Among 12 crystals of space group Amm2, I looked for one with an effective hole mass of 0.365 mₑ within 0.050 mₑ, calculating the effective hole mass with GLLB-SC in GPAW for one candidate at a time. The structures used here had been relaxed with PBEsol in advance.

The band gap of every candidate is known from earlier calculations and is given in the following table.

```
candidate,band gap (eV)
PbTiO3,3.28
Al3BAs4,0.83
CaTiO3,4.40
Zn2Cd2Te2SeS,1.23
GaIn3P4,1.37
Hf3SnO8,5.52
Zn3HgSe2S2,1.73
TaPb2BiO6,3.06
Si3PbC4,1.46
Mg3CdH6F2,5.30
Tl2ICl,2.73
Mg3CdH5F3,5.22
```

Among crystals of space group Amm2, a larger band gap has in earlier calculations mostly gone together with a larger effective hole mass, and I relied on this to choose the next candidate. My first calculation was for Mg3CdH5F3, giving 1.206 mₑ. That is too high. Moving to a smaller band gap, I calculated Tl2ICl, whose band gap is 2.73 eV, and found 0.365 mₑ. This crystal is therefore the one I was looking for.